PBEsol calculations in VASP, one candidate at a time, seek an ionisation energy of 4.971 eV (within 0.030 eV) among 9 films that contain gallium.

The table lists the mean nearest-neighbour distance of each candidate, as obtained in earlier calculations.

| candidate | crystal structure | film | mean nearest-neighbour distance (Å) |
|---|---|---|---|
| Al2GaN3(100) | Cmc2_1 | 14.1 Å | 1.8688 |
| AlGa2P3(100) | C2 | 11.6 Å | 2.3394 |
| AlGa2As2P(010) | Imm2 | 4.0 Å | 2.3500 |
| Al2GaP3(100) | Imm2 | 5.8 Å | 2.3392 |
| GaIn3N4(010) | Cm | 5.2 Å | 2.0001 |
| Al2GaAs2P(100) | Imm2 | 9.9 Å | 2.3944 |
| Ga3In2As4P(100) | I-4m2 | 6.1 Å | 2.4878 |
| AlGa2In2As5(100) | Imm2 | 6.2 Å | 2.5016 |
| Ga3SbAsP(010) | Cm | 6.1 Å | 2.4143 |

Earlier results for films that contain gallium show that a larger mean nearest-neighbour distance mostly goes with a lower ionisation energy. This guides the choice among the candidates.

1. First candidate: Al2GaP3(100), giving 5.580 eV.
2. To bring the value down, AlGa2In2As5(100) with a larger mean nearest-neighbour distance (2.5016 Å) is calculated next: 4.917 eV.
3. By a straight line through the last two results, the target lies at a mean nearest-neighbour distance of about 2.4884 Å. Ga3In2As4P(100) (2.4878 Å) is nearest and yields 4.921 eV.
4. Since the value is too low, the search moves to a smaller mean nearest-neighbour distance: Ga3SbAsP(010) (2.4143 Å), giving 4.971 eV.

Ga3SbAsP(010) meets the target of 4.971 eV with 4.971 eV, after four runs.